**Which strain along [0001] under uniaxial stress gives In3AsPN (P3m1) the wanted mean nearest-neighbour distance**

Calculations with PBE in Quantum ESPRESSO determine at which strain along [0001] under uniaxial stress the mean nearest-neighbour distance of In3AsPN (P3m1) reaches 2.3999 Å, to within 0.0005 Å. Only the settings -1.5, -0.75, 0, +0.75 and +1.5 % can be computed.

Run one, at 0 %: 2.3972 Å. So far the result is too low. Because stretching a crystal usually moves its atoms apart, the search moves to +0.75 %. The result there is 2.3996 Å. That result meets the target of 2.3999 Å within the tolerance. The search stops after two runs.